To find the biaxial strain in the (001) plane at which NaAlSi (P4/nmm) has a maximum zone-centre phonon frequency without LO shift of 395 cm⁻¹, within 1 cm⁻¹, a series of LDA calculations was run in SIESTA. Only the settings 0, +0.75, +1.5 and +2.25 % were available for the runs.

A first calculation at 0 % returns 407 cm⁻¹. The opening run sat at one end of the available settings, and the value it produced was too high. The remaining candidates all lie on one side, so +1.5 % comes next. Its result is 395 cm⁻¹. This meets the target of 395 cm⁻¹ within the tolerance, so the search stops after two runs.